## Search among single layers for a specified electron affinity

This memo reports a search among 11 single layers for one with an electron affinity of 4.305 eV, to within 0.050 eV. Candidates are calculated one after another with LDA using GPAW 26.7.0. Prior to the calculations, each structure was relaxed with HSE06+D3. From earlier calculations, the band gap of each candidate is:

```
candidate  band gap (eV)
Ga2SnI6             2.19
SbSe2               1.02
InSiTe3             0.78
PdPt3S8             1.24
AsSe2               1.75
SiBiTe3             1.34
Sb2Te2Se            0.59
InS                 1.57
CaCl2O4             3.22
Al2Se5              1.45
As2Te2S             0.83
```

For single layers, earlier results link a larger band gap to a smaller electron affinity in most cases. The choice of candidates follows that trend.

A first calculation for SbSe2 returns 4.058 eV. With the result too low, the search moves to As2Te2S, whose band gap is 0.83 eV, a smaller value. It yields 4.284 eV. As2Te2S meets the target with 4.284 eV, after two runs.